At which strain along [110] under uniaxial stress does the volume per atom of Ti2Ga2GeSn (P4mm) reach 18.07 Å³, within 0.01 Å³? We answer this with SevenNet-l3i5 calculations in SevenNet. The calculations cover only the settings -1, -0.5, 0, +0.5 and +1 %.

We begin at -0.5 % and obtain 17.93 Å³. The value so far is too low. Since stretching a crystal usually gives it more volume, the next run moves to +0.5 %, which gives 18.02 Å³. A straight line through the two latest runs meets the target near +1.06 %. The closest setting on offer is +1 %. It returns 18.07 Å³. This lies within the tolerance, and the search ends after three runs.